## Volume per atom of NaN3 (R-3m) as a function of pressure

For NaN3 (R-3m), which pressure gives a volume per atom of 13.9 Å³? Within 0.2 Å³ is close enough. Calculations with PBEsol in VASP will tell. Calculations can be run at 0, 2.5, 5, 7.5 and 10 GPa, and at no other setting.

To begin, we take 0 GPa. This yields 14.6 Å³. So far the value is too high. Since pressure lowers the volume per atom, the search moves to 2.5 GPa. The result is 13.4 Å³. The search ends without a match. Results for the neighbouring settings 0 GPa and 2.5 GPa bracket 13.9 Å³, but neither is close enough. We keep 2.5 GPa, which gives 13.4 Å³. A straight line between them meets the target near 1.5 GPa.